Target mean nearest-neighbour distance among crystals that contain phosphorus

The question here is which of 11 crystals that contain phosphorus has a mean nearest-neighbour distance of 2.5827 Å, to within 0.0200 Å. We calculate the mean nearest-neighbour distance for one candidate at a time with PET-OMat-S in UPET.

We already have the mean atomic mass for all the candidates. It is given in the table below.

| candidate | structure | mean atomic mass (u) |
|---|---|---|
| LiPC2O6 | R32 | 16 |
| GaIn5SbAs4P | Pm | 91 |
| Al5Sb2P3 | R3m | 47 |
| Cd2PCl | P3m1 | 73 |
| In4AsP2N | R3m | 76 |
| Al3BP4 | Amm2 | 27 |
| InBP2 | P3m1 | 47 |
| Al5InAs2P4 | Cm | 44 |
| MgSnSbP | I2_12_12_1 | 74 |
| AlGaIn8As8P2 | Pm | 84 |
| Al2PN | R-3m | 25 |

Previous results for crystals that contain phosphorus point to a trend: a higher mean atomic mass mostly comes with a larger mean nearest-neighbour distance. The search follows this trend.

The search begins with Al3BP4, giving 2.1886 Å. Since the value is too low, a crystal with a higher mean atomic mass comes next. That is Al5Sb2P3, at 47 u, and it yields 2.4434 Å. This is below the target, so we move to a crystal with a higher mean atomic mass, namely Cd2PCl (73 u), which gives 2.5705 Å. This crystal is the one sought, which ends the search after three runs.